Aim: find the strain along [110] under uniaxial stress at which the minimum direct gap of ZrTiPb2O6 (P4mm) reaches 2.072 eV, within 0.010 eV. Calculations with revPBE in GPAW answer this. The structures used here come from a relaxation with PBEsol. That step came first. Only the settings -3, -2, -1 and 0 % can be computed.

First run at 0 %. Result: 2.009 eV.

Run 1 was at an end of the available range. The value was too low. The search continues on the one remaining side. Setting -1 % gives 2.069 eV.

This lies within the tolerance. The search is complete after two runs.